### Finding the pressure that gives Zn3Cd2SeS4 (R3m) a chosen lattice parameter a

This part searches for a value of the pressure that brings the lattice parameter a of Zn3Cd2SeS4 (R3m) to 3.949 Å. Results within 0.002 Å count as a match. The method is r2SCAN, and the program is VASP 6.6.1. The set of possible settings is 0, 0.5, 1 and 1.5 GPa, and no others can be run.

The first calculation is at 1 GPa. The result is 3.954 Å. So far the result is too high. Since pressure usually shortens the lattice parameters, the next setting should be 1.5 GPa. The run with 1.5 GPa gives 3.945 Å. The target of 3.949 Å cannot be met with the available settings. It lies between the results of the neighbours 1 GPa and 1.5 GPa. Both results are outside the tolerance. The nearest is 1.5 GPa, at 3.945 Å. The target would be reached at about 1.28 GPa on a straight line between them.